The question addressed here was at which pressure the minimum direct gap of GaInO3 (R-3) would equal 3.30 eV to within 0.04 eV. It was answered with G0W0@PBE calculations in VASP. Before the properties were calculated, each structure had been relaxed at the PBEsol level. The grid of settings comprised 0, 4, 8 and 16 GPa only.

The initial setting was 4 GPa, giving 3.50 eV. Since the value was above the target and one run gave no indication of direction, a second calculation was performed at 16 GPa, yielding 4.05 eV. A linear estimate from the last two runs placed the target near -0.4 GPa, so the next run was made at 0 GPa, the closest available setting. It gave 3.28 eV. The value was within the tolerance, and the search was complete after three runs.